# Matching a desired minimum direct gap within a set of crystals of space group R3

This section shows how to search a set of 8 crystals of space group R3 for a minimum direct gap of 2.764 eV, within 0.100 eV. The minimum direct gap of each candidate is calculated in turn with WC in Quantum ESPRESSO. The geometry of each crystal was fixed in advance by a relaxation with r2SCAN.

The table below gives the mean atomic mass of each candidate, which is known in advance.

```json
[
  {"candidate": "Sc2AlGaO6", "mean atomic mass (u)": 28.3},
  {"candidate": "Sc3GaO6", "mean atomic mass (u)": 30.1},
  {"candidate": "LaSc2AlO6", "mean atomic mass (u)": 35.2},
  {"candidate": "Y2GaTlO6", "mean atomic mass (u)": 54.8},
  {"candidate": "Li2TaBiO6", "mean atomic mass (u)": 50.0},
  {"candidate": "Sc2AlBiO6", "mean atomic mass (u)": 42.2},
  {"candidate": "Sc2AlInO6", "mean atomic mass (u)": 32.8},
  {"candidate": "Y2GaInO6", "mean atomic mass (u)": 45.8}
]
```

For crystals of space group R3, earlier results suggest a simple rule: where the mean atomic mass is higher, the minimum direct gap is mostly smaller. We let this rule guide the search. For the first run we choose Sc2AlInO6, and obtain 3.896 eV. The result exceeds the target. Following the rule of thumb, we move to a higher mean atomic mass and calculate Sc2AlBiO6, whose mean atomic mass is 42.2 u. The result is 2.756 eV. This crystal therefore meets the target of 2.764 eV, and the search is complete. It took two runs.